The aim is to set the strain along [0001] under uniaxial stress so that AlN (P6_3/mmc) reaches a birefringence of 0.075, to within 0.003. Calculations with PBEsol in Quantum ESPRESSO are used for this. The geometries come from an earlier relaxation with PBE. Runs are only possible at -2.4, -1.2, 0, +1.2 and +2.4 %.

The first run is at 0 %. It gives 0.110.

That is too high. One run cannot show which way to go, so we try a second setting, at -1.2 %. It gives 0.092.

From the last two runs, a linear estimate gives roughly -2.3 %. The closest setting we can use is -2.4 %. There the value is 0.076.

That is close enough to 0.075. The search stops after three runs.

The table below lists every run described above, in the order in which they were made.

| strain (%) | birefringence, extraordinary less ordinary index |
|---|---|
| 0 | 0.110 |
| -1.2 | 0.092 |
| -2.4 | 0.076 |